Among 11 crystals of space group I4mm, one with a longitudinal speed of sound of 10.3 km/s is sought. The tolerance is 0.2 km/s. Candidates are calculated one after another with r2SCAN in the unnamed code.

The volume per atom of each candidate is known from earlier calculations. The table lists these values.

```
candidate      volume per atom (Å³)
LaGa3Rh                       19.75
HfTi2C2N                      10.78
TiWGe                         15.45
TiAlAg                        16.26
BaSr3Sb2O                     32.10
BaCa3Cl4F4                    18.96
TiAlCu                        14.27
Ti2VC2N                        9.50
Ti2Al2RhIrRu2                 13.95
BaSr2CaSb2O                   31.35
TiAlIr                        14.86
```

For crystals of space group I4mm, earlier results link volume per atom and longitudinal speed of sound. A higher value of one mostly comes with a lower value of the other. The choice of candidates follows this. Candidate 1 is TiAlAg, with a longitudinal speed of sound of 5.7 km/s. The target is higher than this. A smaller volume per atom is needed. Ti2VC2N, with 9.50 Å³, yields 10.3 km/s. This value is close enough to the target. No further crystal is checked.